**Selection of a crystal with a chosen minimum optical phonon frequency from crystals of space group P3m1**

Candidates from a set of 10 crystals of space group P3m1 are calculated in turn, with optB88-vdW in CP2K, until one has a minimum optical phonon frequency within 4 cm⁻¹ of 120 cm⁻¹.

For each candidate, the mean nearest-neighbour distance is already available from previous calculations.

| candidate | mean nearest-neighbour distance (Å) |
|---|---|
| Li2BrCl | 2.4058 |
| HfTeS | 2.6668 |
| CdHgAsCl | 2.6776 |
| InBN2 | 1.7185 |
| In2SbAs | 2.7449 |
| ZnCdAsCl | 2.5643 |
| HfTiNbN3 | 2.1790 |
| Zn3HgSeS3 | 2.4100 |
| WSnSe2S2 | 2.5755 |
| HgCdSe2 | 2.7033 |

Previous results for crystals of space group P3m1 relate the two properties. Those with a larger mean nearest-neighbour distance mostly have a lower minimum optical phonon frequency, and this directs the choice. The first candidate is ZnCdAsCl. Its minimum optical phonon frequency comes out as 56 cm⁻¹. To raise the value, a candidate with a smaller mean nearest-neighbour distance is taken: HfTiNbN3, at 2.1790 Å. The result is 121 cm⁻¹. The result matches the target of 120 cm⁻¹ within the tolerance. This crystal is the one looked for.